### Searching among crystals that contain tin for a given formation energy

The task: find which of 12 crystals that contain tin reaches a formation energy of −2.667 eV/atom, within 0.090 eV/atom, calculating one candidate at a time with PBEsol in VASP.

Known values of volume per atom from earlier calculations:

```json
[
  {"candidate": "TiSnN2", "structure": "Ima2", "volume per atom (Å³)": 14.815},
  {"candidate": "Zn2SnO3", "structure": "I-4m2", "volume per atom (Å³)": 13.864},
  {"candidate": "Sn4Se3S5", "structure": "Cm", "volume per atom (Å³)": 24.372},
  {"candidate": "Ti3SnPb2O9", "structure": "P4/mmm", "volume per atom (Å³)": 11.999},
  {"candidate": "Sc2CoSn", "structure": "P4/mmm", "volume per atom (Å³)": 18.325},
  {"candidate": "SnPb5Se3S3", "structure": "Cm", "volume per atom (Å³)": 26.694},
  {"candidate": "Li2Tl2SnS4", "structure": "Ibam", "volume per atom (Å³)": 23.230},
  {"candidate": "SiSn6O8", "structure": "P6_3mc", "volume per atom (Å³)": 17.947},
  {"candidate": "BaCaHfSnO6", "structure": "I-4", "volume per atom (Å³)": 13.438},
  {"candidate": "HfSi2SnO8", "structure": "Pm", "volume per atom (Å³)": 10.016},
  {"candidate": "FeCo2Sn3", "structure": "Cmmm", "volume per atom (Å³)": 16.606},
  {"candidate": "Sr6GeSnO2", "structure": "Pmma", "volume per atom (Å³)": 25.817}
]
```

In earlier results for crystals that contain tin, volume per atom and formation energy mostly rise together, a larger volume per atom coming with a higher formation energy. The next candidate is chosen accordingly.

For Sc2CoSn, the first candidate, the formation energy is −0.494 eV/atom.

This is more than the target, which points toward a smaller volume per atom. HfSi2SnO8, with 10.016 Å³, gives −2.617 eV/atom.

That meets the target of −2.667 eV/atom, and the search stops after two runs.